Finding the biaxial strain in the (100) plane at which SnO2 (rutile) reaches a target isotopically pure lattice thermal conductivity at 300 K

Calculations with PET-OMat-S+D3(BJ) in UPET are used to find the biaxial strain in the (100) plane at which the isotopically pure lattice thermal conductivity at 300 K of SnO2 (rutile) equals 34.3 W/(m K) within 0.3 W/(m K). The available settings are -0.75, 0, +0.75 and +1.5 %. No other setting can be run.

Starting at +0.75 %, the result is 35.9 W/(m K).

The value is too high. One run gives no direction, so the next run is at -0.75 %, giving 40.8 W/(m K).

By a straight line through the last two runs, the target lies at about +1.24 %. Taking the nearest setting, +1.5 %, the result is 34.4 W/(m K).

Since the result is within the tolerance, the search ends.